Which of these 13 crystals of space group I4mm that contain silicon has an elastic constant C12 of 77.8 GPa, within 4.0 GPa? The elastic constant C12 is calculated for one candidate at a time with PET-OMat-S in UPET. We have the formation energy for all candidates from earlier calculations. They are listed here.

| candidate | formation energy (eV/atom) |
|---|---|
| Ni4Pd3SiGe4 | -0.3025 |
| CaGaNi2Si | -0.5354 |
| MoSiGe | -0.2724 |
| NiRuSi3 | -0.2291 |
| Ni6SiS2 | -0.3721 |
| CoPtRuSi6 | -0.4069 |
| NbNiWSi6 | -0.2767 |
| VW2Si5Ge | -0.2987 |
| LaZnNi2Si | -0.5460 |
| CoW2Si3Ge3 | -0.0262 |
| Ti2V2Si4As3P | -0.5327 |
| TiCoNiSi6 | -0.3744 |
| EuGaNi2Si | -0.5813 |

In earlier results for crystals of space group I4mm that contain silicon, the elastic constant C12 was mostly higher where the formation energy was higher. This helps decide which candidate to try.

First up is MoSiGe, with an elastic constant C12 of 112.5 GPa. Since the result is too high, we turn to TiCoNiSi6, which has a lower formation energy (-0.3744 eV/atom). It gives 78.3 GPa. This is the one. No further candidates are needed.